### On the strain along [11-20] under uniaxial stress required for a given volume per atom of AlN (wurtzite)

This problem asks for the strain along [11-20] under uniaxial stress that brings the volume per atom of AlN (wurtzite) to 10.51 Å³, within 0.01 Å³. Each run is a PET-MAD-S 1.6 calculation in UPET 0.3.1. Only the settings 0, +1, +2 and +3 % are available for the runs.

Starting at 0 %, the calculation gives 10.40 Å³. The result so far is too low, and since stretching a crystal usually gives it more volume, the setting +1 % is the appropriate next step. It gives 10.46 Å³. Drawing a straight line through the last two points puts the target near +1.8 %. The next run is therefore made at +2 %, the nearest available setting, and gives 10.51 Å³. This is within the tolerance, and the search ends here.